This search covers 10 crystals of four elements. The target effective electron mass is 0.591 mₑ, within 0.030 mₑ. Candidates are calculated one after the other with r2SCAN in GPAW. Earlier calculations give the band gap of each candidate. The table lists them.

| candidate | structure | band gap (eV) |
|---|---|---|
| TiTeH2O6 | R-3 | 2.43 |
| BaSrHf2O6 | I-42m | 4.44 |
| Ga2In2AsP3 | Pm | 1.02 |
| LaYAl2O6 | R3 | 4.62 |
| BaSrTi2O6 | Amm2 | 2.39 |
| GeSnTeSe | Cm | 0.32 |
| CaSn2PbO6 | Pmm2 | 2.20 |
| AlGa5Sb2As4 | P1 | 0.85 |
| LaAl2InO6 | R32 | 2.47 |
| Al2AgAsSe2 | I-4m2 | 1.41 |

Guide for the search: in earlier results for crystals of four elements, the effective electron mass is mostly larger where the band gap is larger. LaYAl2O6 is calculated first. The effective electron mass is 0.749 mₑ. The result is too high. Next is a crystal with a smaller band gap: BaSrHf2O6, with 4.44 eV. It gives 0.591 mₑ. This is the crystal we were looking for. No further candidate is needed.